This search covers 16 crystals that contain iron. The aim is a net spin moment per atom of 1.19 μB, with a tolerance of 0.08 μB, and the net spin moment per atom is computed with r2SCAN in the unnamed plane-wave code for one candidate at a time. For each candidate, the density of states near the Fermi level is known from previous calculations, as listed below.

| candidate | structure | DOS within 0.2 eV of the Fermi level (states/eV per atom) |
|---|---|---|
| Fe3As | Cu3Au type | 0.39 |
| Fe5Co4Ni | P4/mmm | 0.61 |
| AlGaFe3 | R-3m | 0.47 |
| FeCoB2 | Pmn2_1 | 0.44 |
| FePdPt2 | P4/mmm | 0.66 |
| Fe5Co4Pt | P4/mmm | 0.46 |
| YFeO3 | cubic perovskite | 0.33 |
| Fe3Ge | P6_3/mmc | 0.53 |
| Fe6Ge2B | P-62m | 0.44 |
| FeCu3Se2S2 | Cmm2 | 0.39 |
| MnFe3 | Cu3Au type | 0.63 |
| Fe5Ni2Pd2Pt | P4mm | 0.67 |
| Fe3As | Pm-3n | 0.56 |
| BaFeO3 | cubic perovskite | 0.12 |
| TaFeRu2 | Heusler | 0.28 |
| Fe2Co3Au3 | P4mm | 0.61 |

A useful guide comes from earlier results for crystals that contain iron: where the density of states near the Fermi level is higher, the net spin moment per atom is mostly larger as well.

We started with BaFeO3, which gives 0.80 μB.

Since the value is too low, we picked TaFeRu2, which has a higher density of states near the Fermi level of 0.28 states/eV per atom. The result is 1.18 μB.

This crystal is the one we were looking for, so the search stops here.